Of 12 crystals of space group C2, which reaches a volume per atom of 9.642 Å³ (tolerance 0.600 Å³)? Each candidate is calculated in turn with r2SCAN+rVV10 in the unnamed code. The table gives the known mean atomic mass of each candidate.

```
candidate    mean atomic mass (u)
CuAuSn6Bi2                    139
AuPd5C2                        94
ZrRuSi2Ge2                     66
ZrWO5                          51
ZrCoSi2Ge2                     59
NiAuSn6Bi2                    139
AuPdSn6Bi2                    143
Rb4Ni3Pd3S8                    61
YScAl3GaN6                     31
V2MnCdO7                       35
Li4HfCO6                       26
Li4VCO6                        16
```

Among crystals of space group C2, those with a higher mean atomic mass have mostly had a larger volume per atom in earlier results. The choice follows this trend.

First run on Rb4Ni3Pd3S8: 22.904 Å³. Since the value is above the target, Li4VCO6 follows, with its lower mean atomic mass of 16 u. It gives 9.540 Å³. This crystal meets the target within tolerance, found after two runs. End of search.